Searching among films with (001) faces that contain nitrogen for a crystal with a prescribed work function

The task is to identify, among 14 films with (001) faces that contain nitrogen, a crystal whose work function equals 1.82 eV within 0.09 eV. Calculations are performed with PBEsol in the unnamed code for one candidate at a time. For each candidate, the mean nearest-neighbour distance is already known from previous calculations, as the table shows.

```
candidate      crystal structure                     film  mean nearest-neighbour distance (Å)
Nb4CrN5(001)              I4/mmm                   11.0 Å                                2.124
Ti2CN(001)                  Pmmn                    6.0 Å                                2.009
ZrN(001)               rock salt                    9.1 Å                                2.201
HfTi4N4(001)                I4/m                    8.4 Å                                2.038
Ti2CrN3(001)                Immm                    4.4 Å                                2.024
TiN(001)               rock salt                    8.4 Å                                2.027
BeInN(001)                  Cmce                   10.1 Å                                1.837
Th3La2N5(001)                  –  13 Å, La at the surface                                2.442
YSc2N3(001)                 Immm                   19.5 Å                                2.206
Hf3CN2(001)                 Immm                   19.3 Å                                2.227
LaNiBN(001)               P4/nmm                   14.7 Å                                1.895
ThN(001)               rock salt                   12.8 Å                                2.490
ZrTi4N5(001)                I4/m                    8.6 Å                                2.032
HfN(001)               rock salt                   13.5 Å                                2.199
```

The choice of candidate follows a trend seen in earlier results for films with (001) faces that contain nitrogen: where the mean nearest-neighbour distance is larger, the work function is mostly smaller.

The search starts with Nb4CrN5(001), whose work function is calculated to be 3.33 eV.

The result is above the target, so we continue with ThN(001), a candidate with a larger mean nearest-neighbour distance (2.490 Å), and obtain 1.84 eV.

With this value inside the tolerance, the crystal sought has been found, and the search ends after two runs.